Searching among crystals of space group I-4m2 for a chosen maximum zone-centre phonon frequency without LO shift

Among 9 crystals of space group I-4m2, we look for one whose maximum zone-centre phonon frequency without LO shift is 187 cm⁻¹, to within 10 cm⁻¹. Each candidate is calculated separately with PET-OMAD-S+D3(BJ), using UPET. From earlier calculations, the mean nearest-neighbour distance of each candidate is already known. The values are listed below.

```
candidate  mean nearest-neighbour distance (Å)
AlGa2As2P                                 2.39
RbZn2AsSe                                 2.53
B5SbAs2P2                                 2.02
Al2BSb2As                                 2.38
Ga2InSb3                                  2.65
Hg5Te3Se2                                 2.70
Zn5Te3Se2                                 2.50
Cd5Te3Se2                                 2.68
YSc2InN4                                  2.22
```

The choice is guided by what earlier results show for crystals of space group I-4m2. Within this group, a larger mean nearest-neighbour distance mostly comes with a lower maximum zone-centre phonon frequency without LO shift.

Our starting candidate is RbZn2AsSe. Its maximum zone-centre phonon frequency without LO shift turns out to be 245 cm⁻¹. This is too high, so we turn to a crystal with a larger mean nearest-neighbour distance: Ga2InSb3, whose mean nearest-neighbour distance is 2.65 Å. It gives 216 cm⁻¹. That lies above the target, so we look for a larger mean nearest-neighbour distance. The choice is Cd5Te3Se2, whose mean nearest-neighbour distance is 2.68 Å, and the result is 187 cm⁻¹. Since this falls within the tolerance, this crystal is the answer, found after three runs.